### Locating a target band gap among crystals of space group I-42d

To identify which of 11 crystals of space group I-42d reaches a band gap of 8.04 eV, within 0.10 eV, the candidates are calculated in turn with r2SCAN in VASP 6.6.1.

For each candidate, the mean nearest-neighbour distance from earlier calculations is shown in the table.

| candidate | mean nearest-neighbour distance (Å) |
|---|---|
| ScCuS2 | 2.355 |
| GeSn3 | 2.888 |
| GaInN2 | 2.011 |
| Al2CS | 2.059 |
| AlInAs2 | 2.505 |
| CuPN2 | 1.757 |
| Al2TeC | 2.175 |
| ZnBeO2 | 1.739 |
| GaAlAs2 | 2.456 |
| LiBO2 | 1.599 |
| TlCuSe2 | 2.488 |

Among crystals of space group I-42d, a smaller band gap is mostly seen where the mean nearest-neighbour distance is larger, according to earlier results. This guides the selection. The first candidate is CuPN2, for which a band gap of 2.16 eV is obtained. As the value is too low, LiBO2 is calculated next, its mean nearest-neighbour distance being smaller at 1.599 Å. The result is 8.08 eV. This crystal is therefore the one sought, and the search is ended.